For 11 crystals that contain gallium, the aim was to find one with a density of 6.13 g/cm³, within 0.08 g/cm³. The density was obtained one candidate at a time, with optB88-vdW in CP2K. Below, each candidate is given with its mean atomic mass, which was known in advance.

```
candidate          mean atomic mass (u)
Ga4BiSb3 (P-43m)                  106.6
Al2GaN3 (I-4m2)                    27.6
GaN (zinc blende)                  41.9
GaSb2 (Pa-3)                      104.4
Ga5SbAsPN2 (Cm)                    60.4
GaTe (rock salt)                   98.7
Y2GaInSe6 (P-3m1)                  83.6
Al5Ga2As6P (Cm)                    53.9
GaSe (rock salt)                   74.3
AlGa4As5 (R3m)                     68.0
MgGaAgPt (F-43m)                   99.2
```

Earlier results for crystals that contain gallium show that those with a higher mean atomic mass mostly have a higher density, and this was used to guide the choice of candidates.

A value of 5.84 g/cm³ was obtained for GaN, the first candidate. Too low a result was obtained, and the next candidate, Ga5SbAsPN2, was picked for its higher mean atomic mass of 60.4 u. Its result is 5.31 g/cm³. Against the rule of thumb, Ga5SbAsPN2 took the result further from the target. Evidently the mean atomic mass is not the only thing that matters, and the search went on. To bring the result up, GaSe was taken next, as its mean atomic mass of 74.3 u is higher. It gave 5.68 g/cm³. A linear estimate from the last two results places the target at a mean atomic mass of about 91.2 u. The nearest remaining candidate is GaTe, at 98.7 u, which gave 6.08 g/cm³. The tolerance is met, so this is the crystal that was being looked for.